## Finding the pressure at which La2ScAlO6 (P4/mmm) has the desired lattice parameter a

At what pressure does the lattice parameter a of La2ScAlO6 (P4/mmm) reach 3.91 Å, within 0.01 Å? This is determined by calculations with CHGNet 0.3.0 in the chgnet package. Only the settings 0, 2, 4 and 8 GPa are available for runs.

At 0 GPa, the first calculation yields 3.97 Å. As pressure usually shortens the lattice parameters, and the present result is too high, the setting 2 GPa lies on the appropriate side. Its run gives 3.96 Å. Going further in the same direction, to 4 GPa, gives 3.94 Å. Drawing a straight line through the last two results places the target at about 7.0 GPa. The run is made at 8 GPa, the nearest setting, and gives 3.91 Å. This value meets the tolerance, and no further runs are needed.